This protocol describes a search through 11 crystals of space group C222 for a formation energy of −2.72 eV/atom, within 0.10 eV/atom. The candidates are calculated one by one with VASP at the PBEsol level.

Earlier calculations already give the mean nearest-neighbour distance for every candidate. These values are collected in the following table.

```
candidate,mean nearest-neighbour distance (Å)
Zr4Ta4SiCN4,2.177
Hf3NbO8,2.037
Si11Sn,2.491
ZrTi3O8,1.939
Si8Sn3C,2.247
ZrSi3O8,1.806
Si4GeSnO12,1.642
Ta3Al4Ni2,2.544
La4Te2SO3,2.617
Zr2HfVO8,1.987
Ca2AuPd3Si4,2.565
```

To guide the choice, we rely on a trend seen in earlier results for crystals of space group C222: where the mean nearest-neighbour distance is larger, the formation energy is mostly higher as well.

The first candidate is Si11Sn. Its formation energy comes out as 0.22 eV/atom.

The result is above the target. We therefore choose a candidate with a smaller mean nearest-neighbour distance, namely ZrSi3O8 (1.806 Å), and obtain −2.79 eV/atom.

Hence this crystal is the one we set out to find, and the search ends.